**Matching a target density within crystals of space group R3m that contain nitrogen**

Sought is a crystal among 8 crystals of space group R3m that contain nitrogen whose density lies within 0.10 g/cm³ of 5.80 g/cm³. Calculations use PBE in VASP 6.6.1, one candidate after another.

For all candidates, the mean atomic mass is given below:

```
candidate  mean atomic mass (u)
ZrMoCN                    53.30
LiYNCl                    36.33
GaBPN                     31.38
Y3Sc4N7                   38.90
Ga7AsN6                   46.22
ZrNbCN                    52.54
NbMoCN                    53.72
Y2Sc2AlN5                 36.47
```

Earlier results for crystals of space group R3m that contain nitrogen show that those with a higher mean atomic mass mostly have a higher density. This guides the choice of the next candidate.

1. The first candidate is Y2Sc2AlN5, with a density of 4.97 g/cm³.
2. To bring the value up, Y3Sc4N7 is taken next, since its mean atomic mass is higher (38.90 u). The result is 5.01 g/cm³.
3. Too low. Next is ZrNbCN, chosen for its higher mean atomic mass of 52.54 u, and it gives 7.41 g/cm³.
4. The result lies above the target, so Ga7AsN6, whose mean atomic mass is lower at 46.22 u, is tried. It gives 5.84 g/cm³.

That matches the target of 5.80 g/cm³, and the search stops after four runs.